I tried to determine the share of S replaced by Se at which Na2S (antifluorite) reaches a Debye temperature of 305.0 K, allowing a deviation of 5.0 K. All runs were done with PBEsol in VASP. Runs were possible only at 0, 25, 50, 75 and 100 %, so I had to choose from these values.

The first calculation was at 75 %, and the result was 286.3 K. The value was below the target, but with only one run I did not know in which direction to change the setting. I therefore tried 25 % next and got 333.7 K. Using the last two runs for a linear estimate, I expected the target at roughly 55 %. At 50 %, the closest setting I had, the result was 308.0 K. The run at 50 % gave 308.0 K, which is close enough to 305.0 K. In total I needed three runs.